Which biaxial strain in the (001) plane gives the wanted density for Ba2TiSnO6 (Fm-3m)

This search looks for the biaxial strain in the (001) plane that gives Ba2TiSnO6 (Fm-3m) a density of 6.42 g/cm³. The tolerance is 0.01 g/cm³. Each run uses SevenNet-l3i5 in SevenNet. The search is limited to -2.25, -1.5, -0.75 and 0 %. Runs cannot be made at any other setting.

At -0.75 %, the first calculation gives 6.48 g/cm³. So far the result is too high. Since stretching a crystal usually lowers its density, the search moves to 0 %. That run gives 6.42 g/cm³. This is within the tolerance. The search ends.